The task is to find the strain along [001] under uniaxial stress that brings the band gap of Cs2MgH2F2 (I4/mmm) to 3.54 eV, within 0.01 eV. Each run is a calculation with LDA in SIESTA 5.4.2. The choice of setting is limited. A run can be made at -3, -1.5, 0, +1.5 and +3 % only.

The first run, at 0 %, gives 3.58 eV. The result lies too high. A single run cannot tell us the direction. A second run at −1.5 % gives 3.62 eV. A straight line through the two latest results suggests about +1.5 %. Since +1.5 % is the nearest setting, we run there. It gives 3.54 eV. This lies within the tolerance of the target, so the search ends.